Calculations with PBEsol in SIESTA 5.4.2 are run on 8 films that contain boron, one after the other, until one has an ionisation energy of 6.27 eV within 0.03 eV.

The table below lists the band gap of each candidate from earlier calculations.

```
candidate       crystal structure                     film  band gap (eV)
B4PN3(010)                     Cm                    6.5 Å          0.755
GaBN2(11-20)                  R3m                    7.2 Å          1.738
BAs(110)                        –  14 Å, As at the surface          0.343
In2BAsP2(100)               I-4m2                    3.8 Å          0.307
InBAsP(100)                Pmn2_1                    7.4 Å          1.129
VBS4(100)                     I-4                    5.0 Å          0.420
BN(11-20)                wurtzite                    3.8 Å          2.089
AlB4As5(11-20)                R3m                    3.5 Å          1.427
```

The choice is guided by earlier results for films that contain boron. In these, the ionisation energy is mostly higher where the band gap is larger.

1. We start with GaBN2(11-20), which gives 5.10 eV.
2. The value is below the target, so we pick a larger band gap. BN(11-20) has 2.089 eV and gives 6.26 eV.

This is the crystal sought. The search ends after two runs.